Determination of the biaxial strain in the (001) plane at which Cu2PdSn (P2_1/m) attains a given strain normal to the plane

The question to be answered is at which biaxial strain in the (001) plane the strain normal to the plane of Cu2PdSn (P2_1/m) reaches 0.889 %, within 0.100 %. It is answered by calculations with PBEsol in VASP. It is assumed that runs are possible at -1, -0.5, +0.5 and +1 % and at no other settings.

The first run, at +1 %, gives -1.116 %. It is known that a crystal that is stretched in a plane usually gets thinner across it. With the current value too low, the setting is therefore moved to -0.5 %, and 0.609 % is obtained. A further step in the same direction is needed. At -1 %, the calculation gives 1.255 %. The target of 0.889 % cannot be met with the available settings. It falls between the results for the adjacent settings -1 % and -0.5 %, neither of which is close enough. The setting -0.5 % is the nearest, with 0.609 %. By straight-line interpolation, the target would be reached at about -0.72 %.